To determine the share of Sn replaced by Ge at which Sn2BrN (single layer) attains a lattice parameter a of 3.571 Å, within 0.010 Å, a series of PBE calculations was carried out in GPAW 26.7.0. Only the settings 0, 25, 50, 75 and 100 % can be examined, as the runs are restricted to these values.

The search begins at 25 %, where the value is 3.669 Å. Since the value exceeds the target and one run gives no indication of direction, the next calculation is placed at 75 %, yielding 3.565 Å. That result falls within the tolerance, which brought the search to an end. Exactly 3.571 Å would correspond, by interpolation between the runs, to roughly 72.1 %.